In this exercise we ask at which strain along [010] under uniaxial stress the Fermi velocity of Fe2NiPt (Pmmm) reaches 4.185 ×10⁵ m/s, within 0.007 ×10⁵ m/s. We answer it with LDA calculations in PySCF. All crystal structures were first relaxed with PBEsol, and the calculations were then done on those structures. Only the settings -1.2, 0, +1.2 and +2.4 % are open to us, so we work with these.

Our first try is at 0 %, and it comes out at 4.141 ×10⁵ m/s. That is too low. From one run we cannot tell which way to go, so we try -1.2 % next. It gives 4.070 ×10⁵ m/s. A straight line through the last two runs reaches the target at about +0.7 %. The nearest available setting is +1.2 %, and it gives 4.185 ×10⁵ m/s. We are within the tolerance now, and the search stops.

For reference, here are all the runs from this exercise, in the order they were carried out.

| strain (%) | mean Fermi velocity (×10⁵ m/s) |
|---|---|
| 0 | 4.141 |
| -1.2 | 4.070 |
| 1.2 | 4.185 |